We seek, among 11 crystals with the wurtzite structure, a crystal whose lattice parameter a is 4.02 Å, to within 0.04 Å. Candidates are calculated one after another with SCAN in GPAW. The table below lists the mean atomic masses of the candidates, which are already known.

<table>
<tr><th>candidate</th><th>mean atomic mass (u)</th></tr>
<tr><td>CdS</td><td>72.23</td></tr>
<tr><td>AlP</td><td>28.98</td></tr>
<tr><td>GaAs</td><td>72.32</td></tr>
<tr><td>SnC</td><td>65.36</td></tr>
<tr><td>MgTe</td><td>75.95</td></tr>
<tr><td>InAs</td><td>94.87</td></tr>
<tr><td>CdSe</td><td>95.69</td></tr>
<tr><td>InSb</td><td>118.29</td></tr>
<tr><td>InN</td><td>64.41</td></tr>
<tr><td>AlAs</td><td>50.95</td></tr>
<tr><td>LiCl</td><td>21.20</td></tr>
</table>

Among crystals with the wurtzite structure, a higher mean atomic mass has mostly gone with a larger lattice parameter a in earlier results. The search uses this to choose among the candidates.

1. We begin with InSb, which gives 4.58 Å.
2. The next candidate, GaAs, has a lower mean atomic mass of 72.32 u, since the last result was too high. It gives 4.00 Å.

This lies within the tolerance. This crystal is the one that was sought.